Question: which of 13 point defects in crystals that contain calcium has a change in volume per atom of 5.09 %, within 0.30 %? The change in volume per atom is calculated with LDA in CP2K, one candidate at a time.

Each candidate's distance to the site's neighbours, as found in earlier calculations, is given in the table.

| candidate | crystal structure | defect | mean distance to neighbours (Å) |
|---|---|---|---|
| Ca3GeO | Pm-3m | S-doped, cell of 40 atoms | 2.5120 |
| CaF2 | fluorite | Pb-doped, cell of 48 atoms | 2.4491 |
| Ca3Cu8 | Im-3m | 6.25% Cd | 2.5621 |
| Ca2SnP2Cl2 | Pm | 25% Si | 2.4706 |
| CaIn2Si2 | P4mm | 25% Mg | 2.9849 |
| CaSi2 | R-3m | Y-doped, cell of 36 atoms | 3.0021 |
| CaGe2O5 | P-1 | 5% Se | 2.3217 |
| CaHgSO | P6_3mc | 12.5% F, +1.6% biaxial strain in the (0001) plane | 2.4998 |
| Ca3BN3 | P4/mmm | C-doped, cell of 28 atoms | 1.4140 |
| Ca3BiN | Pm-3m | 25% Sn | 3.3747 |
| CaZn3O4 | R3m | 25% F | 2.1352 |
| CaCd2P2 | P-3m1 | C-doped, cell of 30 atoms | 2.5393 |
| CaAl2 | cubic Laves | Cd-doped, cell of 48 atoms | 2.8113 |

Earlier results for point defects in crystals that contain calcium show that those with a larger distance to the site's neighbours mostly have a smaller change in volume per atom. This guides the choice. The first candidate is Cd-doped CaAl2. Its change in volume per atom comes out as 0.41 %. The value falls short of the target, so the choice moves to a smaller distance to the site's neighbours. CaZn3O4 with 25% F (2.1352 Å) gives 6.94 %. Drawing a straight line through the last two results gives a distance to the site's neighbours of about 2.3267 Å. The closest remaining crystal is CaGe2O5 with 5% Se, at 2.3217 Å, with 4.91 %. This is the crystal sought, and the search stops here after three runs.